Locating a target effective hole mass for SeC2S2N2 (Pnma) by scanning the pressure

This work finds, by r2SCAN+D4 calculations with the unnamed code, the pressure for which the effective hole mass of SeC2S2N2 (Pnma) equals 2.06 mₑ to within 0.03 mₑ. Runs are available at 0, 0.5, 1 and 1.5 GPa and at no intermediate values.

The first run, at 0.5 GPa, gives 2.11 mₑ. This is too high, and one run does not indicate the direction, so a second run at 0 GPa follows. It gives 2.31 mₑ.

The last step went the wrong way, so 1.5 GPa, on the other side, is next. It gives 1.88 mₑ. The linear estimate from the last two runs is about 0.87 GPa. At 1 GPa, nearest to it, the result is 1.98 mₑ. No setting meets the tolerance. The target of 2.06 mₑ lies between the results for the neighbouring settings 0.5 GPa and 1 GPa, yet neither is close enough. The closest is 0.5 GPa, with 2.11 mₑ. A straight line between the two results reaches the target at about 0.69 GPa.